Target for this series: a minimum direct gap of 0.429 eV for GaInN2 (R3m), within 0.005 eV, by adjusting the shear strain between [11-20] and [1-100]. Calculations are done with r2SCAN in VASP. Calculations could be carried out only at the following settings: 0, +1.2, +2.4 and +3.6 %.

At 0 %, the result was 0.522 eV. Because the first run was made at the extreme setting and its result was too high, the search can proceed in one direction only. The run at +1.2 % followed and gave 0.490 eV. A linear estimate from the last two results places the target near +3.5 %. The run at +3.6 %, the closest setting available, gave 0.426 eV. The target is thus met within the tolerance, and the search concludes.